This workflow looks for the strain along [0001] under uniaxial stress that brings the band gap of AlGaInN3 (P3m1) to 0.829 eV, allowing a deviation of 0.020 eV, and answers the question with PBE calculations in ABINIT 10.8.3. The geometries entering the workflow had already been relaxed using PBEsol, not the method of the property calculations. Runs are possible only at the following settings: -2.4, -1.2, 0, +1.2 and +2.4 %.

At -2.4 %, the starting point, the result is 0.977 eV.
With the starting setting at the edge of what is available and its result above the target, the search can only proceed in one direction. It moves to 0 %, where the calculation returns 0.835 eV.
Since the result falls inside the tolerance, the search is complete after two runs.